### Selecting from crystals that contain oxygen by Debye temperature

Which of 16 crystals that contain oxygen has a Debye temperature of 339 K, within 20 K? The Debye temperature is calculated for one candidate at a time with PET-OMat-S in UPET 0.3.1. The following table lists the known mean atomic mass of every candidate.

| candidate | mean atomic mass (u) |
|---|---|
| TaFePb2O6 (C2/m) | 74.7 |
| TiInO3 (R3c) | 42.1 |
| HfWO4 (P4/mmm) | 71.1 |
| Mn2ZnCd3O6 (Cm) | 50.7 |
| K3Bi2SbO9 (P4/mmm) | 53.4 |
| K2WSnO6 (P4/mmm) | 47.7 |
| LiFeAsO4 (Pnma) | 28.8 |
| MoO3 (ReO3 type) | 36.0 |
| Ba2ZnTeO6 (Fm-3m) | 56.4 |
| SrAs2O6 (P-31m) | 37.1 |
| ZrVO4 (Pc) | 34.4 |
| La2O3 (P-3m1) | 65.2 |
| Al2O3 (Fdd2) | 20.4 |
| MnNiC2O6 (R-3) | 23.4 |
| MnZn2CdO4 (P3m1) | 45.3 |
| YScV2O8 (I-4) | 30.3 |

Among crystals that contain oxygen, a higher mean atomic mass has mostly gone with a lower Debye temperature in earlier results, and the search uses this as a guide. First comes MoO3, whose Debye temperature comes out as 706 K. Since the result is too high, the next candidate has a higher mean atomic mass. TaFePb2O6, with 74.7 u, gives 325 K. This is the crystal that was looked for, and the search ends here.